Which of 11 crystals that contain hafnium has an entropy at 298 K of 19.7 J/(K·mol of atoms), to within 0.4 J/(K·mol of atoms)? Each candidate is calculated in turn with PET-OMAD-S in UPET.

The mean atomic mass of each candidate is already known and is listed below.

| candidate | mean atomic mass (u) |
|---|---|
| HfPdRuSi2 (I-4m2) | 88.43 |
| Hf3TiN4 (Pm-3m) | 79.92 |
| HfTaNbC3 (I4mm) | 81.40 |
| ZrHfCo4Si4 (Cmmm) | 61.78 |
| Hf2TaC3 (P-3m1) | 95.66 |
| Hf2VB6 (R-3m) | 52.53 |
| Hf2TiC2N (P-3m1) | 73.81 |
| LuHf2B6 (R-3m) | 66.31 |
| ScHf3N4 (Pm-3m) | 79.56 |
| HfV2B6 (R-3m) | 38.36 |
| HfNbC2 (P4/mmm) | 73.85 |

The choice is guided by earlier results for crystals that contain hafnium: in these, the entropy at 298 K is mostly higher where the mean atomic mass is higher.

1. Hf3TiN4 is tried first and gives 20.6 J/(K·mol of atoms).
2. As the result is too high, the search moves to a lower mean atomic mass, choosing ScHf3N4 (79.56 u). This gives 19.6 J/(K·mol of atoms).

This is the crystal that matches 19.7 J/(K·mol of atoms), so the search finishes here.